We search among 8 crystals of space group P2/m for one with a band gap of 1.72 eV within 0.10 eV, computing one candidate after the other with HSE06 in VASP. Before these calculations, r2SCAN relaxes the crystal structures. We start from the known mean atomic mass of all candidates:

| candidate | mean atomic mass (u) |
|---|---|
| TaSbO5 | 54.7 |
| Y6ScGaN8 | 47.5 |
| ZrPdTe2S2 | 86.2 |
| Cu5Ag3 | 80.2 |
| HfPdTe2S2 | 100.7 |
| TiPdTe2S2 | 78.9 |
| ScAlIn2N4 | 44.7 |
| Sc2AlInN4 | 36.0 |

Among crystals of space group P2/m, a higher mean atomic mass mostly goes with a smaller band gap, according to earlier results. This guides our choice of candidates.

First we compute TiPdTe2S2 and find a band gap of 0.00 eV.

That is too low, so we take a crystal with a lower mean atomic mass: ScAlIn2N4, with 44.7 u. It gives 2.03 eV.

Fitting a straight line to the last two results places the target at a mean atomic mass of about 49.9 u. Y6ScGaN8, at 47.5 u, is the closest of those left, and its result is 1.32 eV.

The search uses three runs in total. Its results and its guiding rule narrow the mean atomic mass down to the range between 44.7 u and 47.5 u. The list of untried candidates contains nothing in that range, so we end the search with ScAlIn2N4 as the closest case, at 2.03 eV.